Finding the strain along [001] under uniaxial stress that gives ZnIn2 (I4/mcm) the volume per atom we want

The question here is at which strain along [001] under uniaxial stress the volume per atom of ZnIn2 (I4/mcm) reaches 23.22 Å³, within 0.01 Å³. We'll answer it with PBE calculations in GPAW. Keep in mind that the choices are 0, +0.8, +1.6 and +2.4 %. We can't do a run at any other setting.

At 0 %, the result is 22.97 Å³. We know that stretching a crystal usually gives it more volume. With the current value too low, the sensible next step is +0.8 %, and that gives 23.06 Å³.

If you draw a straight line through the last two points, it reaches the target near +2.22 %. So we go to +2.4 %, the closest available, and get 23.23 Å³. That lands inside the tolerance around the target of 23.22 Å³, so we stop.